Target: a strain normal to the plane of -0.57 % for Ti2SnPbO6 (P4mm), tolerance 0.10 %. Variable: biaxial strain in the (110) plane. Calculations: PET-OMAD-S in UPET. Calculations can be carried out for -1.5, -0.75, +0.75 and +1.5 % only, and at no other setting.

A first calculation at -1.5 % returns 1.20 %.
Value so far: too high. Known behaviour: a crystal that is stretched in a plane usually gets thinner across it. Next setting: +0.75 %, result -0.56 %.
The target of -0.57 % is met within tolerance, and the search stops here.